You vary the share of S replaced by Se for HgS (zinc blende) until its mean nearest-neighbour distance comes to 2.7136 Å within 0.0060 Å. The calculations run in ABINIT with PBE. You can run the calculation only at 0, 25, 50, 75 and 100 %.

At 50 %, the first calculation yields 2.6306 Å. That is too low, and one run does not show which way to go, so the second run uses 25 %. It gives 2.6124 Å. Since the result moved away from the target, you go the other way to 100 %. The result is 2.7094 Å. This lies within the tolerance, so the search stops.